Target for this search: a minimum direct gap of 1.79 eV, within 0.20 eV, among 13 crystals that contain magnesium. The candidates are calculated one by one with N12 in VASP 6.6.1.

The following table gives the known mean atomic mass of each candidate.

\begin{tabular}{lrr}
\hline
candidate & structure & mean atomic mass (u) \\
\hline
BaMg2P2 & P-3m1 & 50 \\
MgHfO3 & R3c & 50 \\
Mg2SeS & I-42d & 40 \\
MgTiO3 & R3c & 24 \\
MgCu2GeSe4 & I-42m & 67 \\
MgHgTe2 & I-42d & 120 \\
MgZnS2 & R-3m & 38 \\
MgHgS2 & R-3m & 72 \\
Mg2PN3 & Cmc2\_1 & 20 \\
MgZn5Te6 & Pmm2 & 93 \\
MgAg2GeSe4 & I-42m & 79 \\
BaMg2Sb2 & P-3m1 & 86 \\
Mg2ZnCdO4 & R-3m & 36 \\
\hline
\end{tabular}

In earlier work on crystals that contain magnesium, crystals with a higher mean atomic mass have mostly shown a smaller minimum direct gap. The next candidate is chosen with this in mind.

Starting with MgCu2GeSe4, the result was 0.31 eV. Too low. Following the rule of thumb, MgZnS2 was chosen next for its lower mean atomic mass of 38 u, and it gave 2.43 eV. The result exceeds the target. The next candidate is therefore BaMg2P2, whose mean atomic mass is higher at 50 u. Its result was 1.77 eV. The result matches the target of 1.79 eV, so this is the crystal that was looked for. The search took three runs.